# Screening crystals that contain silicon for a target mean nearest-neighbour distance

Which of 12 crystals that contain silicon has a mean nearest-neighbour distance of 2.6505 Å, within 0.0300 Å? Candidates are calculated one at a time with PBE in VASP. The following table gives the mean atomic mass of every candidate, known in advance.

```
candidate    structure  mean atomic mass (u)
BaLi2Si           Pmmn                 44.82
Si3Sb4           I-43d                 81.61
CoNi2PtSi4      P2_1/m                 60.47
HfSiO4          P6_3mc                 45.10
CeIrSi3           I4mm                 83.32
NbSiC2           P-4m2                 36.25
ZrCo2Si6         P-3m1                 41.96
Zr2HfCo6Si6       C2/m                 58.87
Li4SiGeTe6          Cm                 74.51
TiTa2WSi4         Pmm2                 88.24
Ti3MoSi4            Pm                 43.99
Si3Pb3P8            Pm                 68.12
```

Earlier results for crystals that contain silicon indicate that those with a higher mean atomic mass mostly have a larger mean nearest-neighbour distance, and the search uses this. Starting with Zr2HfCo6Si6, the result is 2.3683 Å. Too low. A candidate with a higher mean atomic mass is next, Si3Sb4 (81.61 u), which gives 2.6507 Å. This is the crystal being looked for. The search ends after two runs.